The question is this. At which pressure does the band gap of ScAlGa2O6 (Cm) reach 2.729 eV, within 0.030 eV? Calculations with PBE in ABINIT 10.8.3 will answer it. The choice of setting is limited. A run can be made at 0, 2.5, 5 and 10 GPa only.

The search starts at 5 GPa, which gives 3.029 eV. The result lies too high. A single run cannot tell us the direction. A second run at 0 GPa gives 2.714 eV. That value falls within the tolerance, and the search stops here. An interpolation between the runs places the exact value of 2.729 eV at about 0.24 GPa.